Finding the biaxial strain in the (001) plane that gives FePt (P4/mmm) a chosen mean nearest-neighbour distance

Using PBE in VASP 6.6.1, we search for the biaxial strain in the (001) plane that gives FePt (P4/mmm) a mean nearest-neighbour distance of 2.6945 Å, within 0.0004 Å. At settings other than -1.6, -0.8, 0, +0.8 and +1.6 %, no runs could be done.

We start at 0 %, which gives 2.6951 Å.

Up to this point the value was too high. It is known that stretching a crystal usually moves its atoms apart, so the search moved to -0.8 % and obtained 2.6942 Å. This is within the tolerance, so the search ended after two runs.